The aim is to find, among 11 crystals of four elements, one with a minimum direct gap of 2.7 eV within 0.1 eV. Candidates are calculated one at a time with PBEsol+D3 in GPAW. Before these calculations, the structures were relaxed with r2SCAN+D3(BJ), which is not the method used here. The mean atomic mass is already known for each candidate and is listed below.

```
candidate           mean atomic mass (u)
InB5P3N3 (Amm2)                       25
BiSbTe2Se (Cm)                       133
K2CdBr2F2 (P4/mmm)                    55
TeH3CCl3 (P2_1/c)                     31
AuSbP2Se6 (C2)                        85
Ga7InSe7S (P3m1)                      74
CuSbP2Se6 (C2)                        72
ZnSnTeSe (P-6m2)                      98
H2C11OF4 (P-1)                        13
K2CdI2F2 (P4/mmm)                     69
Bi2Sb2Te5Se (R3m)                    138
```

For crystals of four elements, previous results indicate that the minimum direct gap is mostly smaller where the mean atomic mass is higher. Candidates are chosen accordingly.

The first candidate is Bi2Sb2Te5Se, whose minimum direct gap comes out as 0.3 eV.

The result falls short of the target, so the search turns to a lower mean atomic mass. With K2CdBr2F2, whose mean atomic mass is 55 u, the value is 3.4 eV.

A straight line through the last two results puts the target at a mean atomic mass of about 74 u. Of the candidates left, Ga7InSe7S comes nearest (74 u), and it gives 0.8 eV.

The last two results, joined by a straight line, point to a mean atomic mass near 60 u. The closest remaining candidate, K2CdI2F2 (69 u), gives 2.6 eV.

The crystal therefore meets the requirement, and the search stops after four runs.